### On the biaxial strain in the (001) plane required for a specified in-plane stress in TiO2 (I4_1/amd)

At which biaxial strain in the (001) plane does the in-plane stress of TiO2 (I4_1/amd) come to -5.740 GPa, within a tolerance of 0.600 GPa? Calculations with PBEsol+U, carried out in Quantum ESPRESSO, are used to answer this. Runs were possible at -2, -1, +1 and +2 % only, and the discussion below is confined to these settings.

As a starting point, the calculation at +2 % gives 6.041 GPa. At +1 %, the calculation gives 3.027 GPa. This setting was selected because the preceding value was too high and because more stretching needs more tensile stress. The straight line defined by the last two results crosses the target at roughly -1.9 %. The run at -2 %, the nearest setting, gives -6.012 GPa. The deviation from the target is within the tolerance. The search is accordingly complete after three runs.